Sought: the biaxial strain in the (10-10) plane at which Ti2AlN (P6_3/mmc) has a strain normal to the plane of -1.0 %, within 0.1 %. Calculations with SevenNet-0 in SevenNet. Calculations can be run at -1, -0.5, +0.5 and +1 % and at no other settings.

First run at +0.5 % gives -0.5 %. +1 % comes next, because the value is too high and a crystal that is stretched in a plane usually gets thinner across it. It yields -1.0 %. The search is complete after two runs, as this result lies within tolerance.